The density of SnPb3S4 (P4/mmm) is to be brought to 6.945 g/cm³, within 0.010 g/cm³, by adjusting the biaxial strain in the (110) plane. Each run is a PBEsol calculation in ABINIT 10.8.3. The available runs are limited to the settings 0, +0.8, +1.6 and +2.4 %.

At +2.4 %, the starting point, the result is 6.847 g/cm³.

The search has so far produced a value that is too low. Because stretching a crystal usually lowers its density, it proceeds to +1.6 %, where the result is 6.944 g/cm³.

That result lies within the tolerance, and the search is complete.